For BaSrF4 (P4/nmm), the biaxial strain in the (001) plane is varied until the mean nearest-neighbour distance equals 2.514 Å within 0.001 Å. Each run uses LDA in SIESTA 5.4.2. Only the settings -0.5, 0, +0.5 and +1 % are accessible to the calculations.

The first run, at 0 %, gives 2.512 Å.

+0.5 % is chosen next because the value so far is too low and stretching a crystal usually moves its atoms apart. It gives 2.517 Å. The target of 2.514 Å lies between the results for 0 % and +0.5 %, two neighbouring settings, but neither result is within the tolerance. The search ends without a match. The closest result is 2.512 Å, from 0 %. A straight line between the two results reaches 2.514 Å at about +0.20 %.